# Screening crystals that contain vanadium for a prescribed volume per atom

A crystal with a volume per atom of 14.12 Å³, within 0.10 Å³, is sought among 14 crystals that contain vanadium. One candidate at a time is calculated with PBE+U in VASP 6.6.1.

For all candidates, the mean atomic mass is known in advance, as listed below.

| candidate | structure | mean atomic mass (u) |
|---|---|---|
| Ba3NbV2O9 | P1 | 50.1 |
| VHg2O4 | spinel | 73.7 |
| VAgO3 | Cm | 41.4 |
| V3Cu2MoO8 | C2/m | 36.0 |
| VMnF5 | C2/c | 28.7 |
| Ba3Ti4V2O15 | C2 | 39.4 |
| MgV4Ni3O12 | C2/m | 29.8 |
| VZn2SeO7 | P2_1 | 33.9 |
| Ca5V4NiO15 | P-3m1 | 28.1 |
| VSO5 | Pnma | 23.3 |
| VWO3F2 | Cmcm | 45.8 |
| Sr6V3MnO14 | Amm2 | 39.9 |
| LaVAgO4 | P4/nmm | 51.7 |
| NaVSiO5 | C2/c | 22.8 |

Among crystals that contain vanadium, a higher mean atomic mass mostly goes with a larger volume per atom. This is known from earlier results. We use it to choose the next candidate. The first candidate is VHg2O4, with a volume per atom of 14.96 Å³. The value lies above the target. The next choice is LaVAgO4, with a lower mean atomic mass of 51.7 u. It gives 14.08 Å³. This crystal meets the target within the tolerance. The search is complete.